The effective hole mass of crystals with the half-Heusler structure and the search for a prescribed value

One of 10 crystals with the half-Heusler structure with an effective hole mass of 1.166 mₑ, within a tolerance of 0.020 mₑ, is sought. The candidates are calculated in turn with LDA, using ABINIT 10.8.3.

Earlier calculations provide the band gap for every candidate. These values are collected in the following table.

| candidate | band gap (eV) |
|---|---|
| ZrCoAs | 1.242 |
| LiAgS | 0.424 |
| TaRuBi | 0.622 |
| ZrRuTe | 1.052 |
| ZrCoSb | 1.090 |
| VCoSi | 0.491 |
| ZrCoBi | 1.023 |
| TaRuP | 0.420 |
| ZrCoP | 1.307 |
| NbFeBi | 0.586 |

The choice is guided by a trend seen in earlier results for crystals with the half-Heusler structure: among them, a larger band gap mostly goes with a larger effective hole mass.

A value of 0.692 mₑ results for ZrRuTe, the first candidate.

This result is too low, so a crystal with a larger band gap is taken next: ZrCoP, with a band gap of 1.307 eV. It gives 1.205 mₑ.

If the last two results are joined by a straight line, the target corresponds to a band gap of about 1.288 eV. Among the remaining crystals, ZrCoAs, at 1.242 eV, lies nearest. It yields 1.183 mₑ.

This crystal is therefore the one that was sought, and the search ends.